For TiO2 (P6_222), the share of Ti replaced by Ge is sought at which the volume per atom equals 17.45 Å³ within 0.10 Å³. All runs use rigid-ion Morse in LAMMPS. Of all possible settings, only 0, 33.3, 66.7 and 100 % are covered by calculations.

A first calculation at 0 % returns 19.19 Å³. Too high a value at the very first setting, which lies at one end of the range, leaves settings on one side only. Of these, 66.7 % is tried next and gives 17.77 Å³. The direction was right but the step too small. At 100 %, further on, the result is 17.09 Å³. No setting meets the target. Neighbouring settings 66.7 % and 100 % give results on either side of 17.45 Å³, both outside the tolerance. Of the two, 66.7 % comes closest with 17.77 Å³, and a linear interpolation places the target at about 82 %.